## Finding among crystals of four elements a crystal with a given minimum direct gap

The aim is to find, among 10 crystals of four elements, a crystal with a minimum direct gap of 2.710 eV, accepted within 0.200 eV. Each candidate is calculated separately with CAM-B3LYP, using VASP. The calculations start from structures that were relaxed earlier with r2SCAN. The following table gives the mean atomic mass of every candidate, which is known in advance.

| candidate | structure | mean atomic mass (u) |
|---|---|---|
| AlGaAg2S4 | I-42m | 55.1 |
| Al2InSbP2 | Imm2 | 58.7 |
| AlGa4In3As8 | Pm | 78.1 |
| LuGaIn2O6 | P-6m2 | 57.0 |
| Cd3HgTe2Se2 | P3m1 | 118.9 |
| ZrHf2GeO8 | C2/m | 54.1 |
| ZrHf2TiO8 | C2/m | 52.0 |
| MgCd3Te2Se2 | P3m1 | 96.8 |
| Al2InP2N | Imm2 | 40.8 |
| AlGaPN | Pmc2_1 | 35.4 |

The choice of candidates is guided by earlier results for crystals of four elements: there, a higher mean atomic mass mostly comes with a smaller minimum direct gap.

The search begins with MgCd3Te2Se2, which gives 3.769 eV.

The result is above the target. The search therefore moves to a crystal with a higher mean atomic mass, Cd3HgTe2Se2 (118.9 u), which gives 2.849 eV.

With this result inside the tolerance, the crystal is identified, and the workflow stops after two runs.